**Looking through films that contain molybdenum for a given surface energy**

Among 11 films that contain molybdenum, one is sought whose surface energy is 2.9 J/m² within 0.1 J/m². Calculations with PBEsol in VASP are run on one candidate after another. Here is the mean nearest-neighbour distance of each candidate, from earlier calculations.

| candidate | crystal structure | film | mean nearest-neighbour distance (Å) |
|---|---|---|---|
| MoP(11-20) | WC type | 6.4 Å | 2.39 |
| WMoN(11-20) | R3m | 4.3 Å | 1.98 |
| TaMoN2(11-20) | P3m1 | 6.1 Å | 1.95 |
| Ta2WMo2(100) | C2/m | 13.0 Å | 2.64 |
| W4Mo(100) | C2/m | 12.9 Å | 2.62 |
| CrMoSi2(001) | P2_1 | 4.7 Å | 2.33 |
| Ti2TaMo3(010) | Cmmm | 4.6 Å | 2.57 |
| Ta2WMo(010) | Immm | 9.2 Å | 2.71 |
| Co3Mo(0001) | P6_3/mmc | 4.0 Å | 2.37 |
| WMoSi3Ge(110) | P4mm | 9.1 Å | 2.53 |
| WMo2(001) | Fmmm | 20.2 Å | 2.68 |

The choice is guided by earlier results for films that contain molybdenum. There, crystals with a larger mean nearest-neighbour distance mostly had a higher surface energy. We start with Ti2TaMo3(010) and get 2.6 J/m². The value falls short, so we pick Ta2WMo(010), with a larger mean nearest-neighbour distance of 2.71 Å. Its result is 2.9 J/m². This is the one. No further candidates are needed.